Exercise: at which thickness of a film with (10-10) faces does the surface energy of GaAs (wurtzite) reach 0.674 J/m², within 0.004 J/m²? Calculations with LDA in VASP 6.6.1 answer this. The available settings are limited to 3.4, 6.9, 10.3 and 13.7 Å.

We begin at 10.3 Å and obtain 0.684 J/m². The value is above the target, but one point gives no direction. A second run at 13.7 Å gives 0.686 J/m².

Moving this way made things worse. A run at 6.9 Å, on the other side, gives 0.673 J/m². The result meets the target 0.674 J/m² within the tolerance, so no further run is needed.